The goal is a volume per atom of 11.126 Å³ for Li3ClO (Pm-3m), within 0.020 Å³. We vary the biaxial strain in the (111) plane and calculate with PET-OMAD-S+D3(BJ) in UPET. Calculations are available only at 0, +0.75, +1.5 and +2.25 %.

The first run, at 0 %, gives 10.751 Å³.
Because stretching a crystal usually gives it more volume, a result that is too low points to +0.75 %. That setting gives 10.866 Å³.
Drawing a straight line through the last two results points to about +2.45 %. At the nearest setting, +2.25 %, the result is 11.123 Å³.
This value is close enough to 11.126 Å³. The search is complete after three runs.

The table below lists all runs in the order in which they were made.

| strain (%) | volume per atom (Å³) |
|---|---|
| 0 | 10.751 |
| 0.75 | 10.866 |
| 2.25 | 11.123 |